**Searching crystals that contain magnesium for a wanted minimum direct gap**

Among 12 crystals that contain magnesium, which one reaches a minimum direct gap of 1.032 eV, to within 0.200 eV? Candidates are calculated one by one with rev-vdW-DF2 in CP2K.

The following table shows the mean nearest-neighbour distance of the candidates, as obtained in earlier calculations.

```
candidate,structure,mean nearest-neighbour distance (Å)
Mg3ZnS4,R-3m,2.600
MgF2,fluorite,2.151
Mg3CdSe4,P-43m,2.617
Mg2CdS3,I-4m2,2.491
BaMg2Bi2,P-3m1,3.134
BaMg2Sb2,P-3m1,3.052
Mg2SbN3,Cmc2_1,2.044
MgCO3,R-3c,1.469
MgH2,rutile,1.944
MgHgTe2,P3m1,2.849
CaMgC2O6,R-3,1.492
MgH2O2,P-3m1,1.208
```

Earlier results for crystals that contain magnesium show that those with a larger mean nearest-neighbour distance mostly have a smaller minimum direct gap. This guides the choice of the next candidate.

1. I start with MgF2, which gives 6.886 eV.
2. The result is above the target. I turn to a crystal with a larger mean nearest-neighbour distance, BaMg2Sb2 (3.052 Å), which gives 1.250 eV.
3. A linear estimate from the last two results gives a mean nearest-neighbour distance of about 3.087 Å. The closest remaining candidate is BaMg2Bi2 (3.134 Å). Its result is 0.345 eV.

Summary after three runs: the search found no crystal. With 1.032 eV as the target, the search rule and the results in hand place the wanted mean nearest-neighbour distance between 3.052 Å and 3.134 Å, and no remaining candidate has a value there. The closest result was 1.250 eV, for BaMg2Sb2.